Among 12 barium-doped crystals, one with a substitution energy of 1.517 eV, within 0.070 eV, is sought. Candidates are calculated one at a time with PBEsol in GPAW. For each candidate, the change in volume per atom is known from earlier calculations:

```
candidate   crystal structure                      defect  change in volume (%)
CsRb3                   Fm-3m  Ba-doped, cell of 32 atoms                 -1.92
PbF2                 fluorite  Ba-doped, cell of 24 atoms                  1.75
LaCeFe2Si2               P4mm  Ba-doped, cell of 24 atoms                  2.39
CsKH2F4                  I422  Ba-doped, cell of 32 atoms                  7.13
La2CuSi3                P-6m2  Ba-doped, cell of 24 atoms                  1.99
Cs3RbF4                 Pm-3m  Ba-doped, cell of 32 atoms                  3.47
KMgP                   P4/nmm  Ba-doped, cell of 24 atoms                  0.38
K2NaCl3                 P-3m1  Ba-doped, cell of 24 atoms                  5.41
K3LiGe4                  Pnma  Ba-doped, cell of 32 atoms                 -0.88
SrSi2                  P4_132  Ba-doped, cell of 48 atoms                  0.55
SrAl4                  I4/mmm  Ba-doped, cell of 25 atoms                  1.10
Sr3CaSe4                Pm-3m  Ba-doped, cell of 32 atoms                  1.35
```

Among barium-doped crystals, a larger change in volume per atom mostly goes with a higher substitution energy, according to earlier results. The search uses this.

Calculated first, Ba-doped K3LiGe4 gives -0.248 eV.

The value is too low, so Ba-doped La2CuSi3 is tried next for its larger change in volume per atom of 1.99 %. It gives 1.532 eV.

Being close enough to 1.517 eV, this crystal ends the search.